At which thickness of a film with (010) faces does the surface energy of TiSi (Cmmm) come to 1.203 J/m², within 0.005 J/m²? We find out with r2SCAN in the unnamed plane-wave code. We restrict the search to the settings we can compute, which are 4.2, 6.3, 8.4 and 10.5 Å.

At 6.3 Å the calculation gives 1.149 J/m². Too low. To find the direction we need a second point. At 10.5 Å the result is 1.203 J/m². At 10.5 Å we get 1.203 J/m². That meets the target, after two runs in total.